Target: a volume per atom of 10.23 Å³ for Fe2CoO4 (spinel), within 0.02 Å³, set by pressure. Runs use rigid-ion Morse in LAMMPS. Settings other than 0, 1.5, 3 and 6 GPa are not available.

First run: 0 GPa, with 10.31 Å³.

Because pressure lowers the volume per atom, a value that is too high calls for a move to 1.5 GPa. That setting gives 10.22 Å³.

The target 10.23 Å³ is met within the tolerance, which ends the search after two runs.